Mean nearest-neighbour distance across crystals of space group P2/m and the search for a target value

The question here is which of 11 crystals of space group P2/m has a mean nearest-neighbour distance of 2.163 Å, within 0.030 Å. The mean nearest-neighbour distance is calculated with LDA in GPAW, one candidate at a time.

We already know the mean atomic mass of all the candidates. They are listed here:

```
candidate   mean atomic mass (u)
TaNb5                      107.6
NbRuN2                      55.5
CoPtMo2Si8                  55.9
ZrHfTi2N4                   52.7
TaNbN2                      75.5
NbVC                        52.0
TaNbMo2                    116.4
MoTeSe2C2                   67.6
AlCdS2Cl                    47.8
FeRuTe4                    111.2
ScAgI4                     110.1
```

For crystals of space group P2/m, earlier results suggest that the mean atomic mass and the mean nearest-neighbour distance mostly rise together: a higher mean atomic mass tends to mean a larger mean nearest-neighbour distance. I chose the candidates with this in mind.

First came NbRuN2. Its mean nearest-neighbour distance came out at 2.088 Å.

That is too low, so the next candidate has a higher mean atomic mass: MoTeSe2C2, with 67.6 u. It gave 2.148 Å.

Since that is close enough to 2.163 Å, this crystal is the one the search was meant to find, and the search ends after two runs.